We want to find the strain along [010] under uniaxial stress at which Al7GaP8 (Pm) has a transverse strain of -0.36 %, within 0.05 %. The runs are done with PBEsol, using VASP. It is worth stating the constraint explicitly: the only settings available for runs are -2, -1, +1 and +2 %.

The first run, at +1 %, gives -0.26 %.

The value so far is too high. Since a crystal that is stretched in one direction usually shrinks across it, the next setting should lie on the side this indicates, and so we take +2 %, which gives -0.53 %.

Here the search ends without a match. The settings +1 % and +2 % are neighbours, and the target of -0.36 % falls between their results, but neither result lies within the tolerance. The closer of the two is +1 %, at -0.26 %. A straight line between the two results would reach the target at about +1.4 %.